**Matching a wanted maximum zone-centre phonon frequency without LO shift within crystals of space group P-6m2 that contain nitrogen**

The goal is a crystal with a maximum zone-centre phonon frequency without LO shift of 1024 cm⁻¹. A deviation of up to 20 cm⁻¹ is accepted. There are 9 crystals of space group P-6m2 that contain nitrogen to choose from. We calculate them one by one with PBE+D3(BJ) in GPAW.

Earlier calculations provide the mean nearest-neighbour distance for each candidate, as listed in the table.

| candidate | mean nearest-neighbour distance (Å) |
|---|---|
| B2PN | 1.68 |
| AlBAsN | 1.88 |
| Al2PN | 2.11 |
| B4AsN3 | 1.62 |
| B4PN3 | 1.57 |
| AlBPN | 1.83 |
| Al2B2AsPN2 | 1.85 |
| AlBN2 | 1.66 |
| B4SbN3 | 1.72 |

Earlier work on crystals of space group P-6m2 that contain nitrogen shows a trend. A larger mean nearest-neighbour distance mostly comes with a lower maximum zone-centre phonon frequency without LO shift. The next candidate is chosen with this in mind.

We start with B4PN3. The calculated maximum zone-centre phonon frequency without LO shift is 1669 cm⁻¹. This is too high. So a crystal with a larger mean nearest-neighbour distance is next: AlBAsN, with a mean nearest-neighbour distance of 1.88 Å. It gives 961 cm⁻¹. The last two results define a straight line. It meets the target at a mean nearest-neighbour distance of about 1.85 Å. Al2B2AsPN2, at 1.85 Å, is nearest among those left. It yields 1011 cm⁻¹. This crystal meets the target of 1024 cm⁻¹. No more candidates need testing.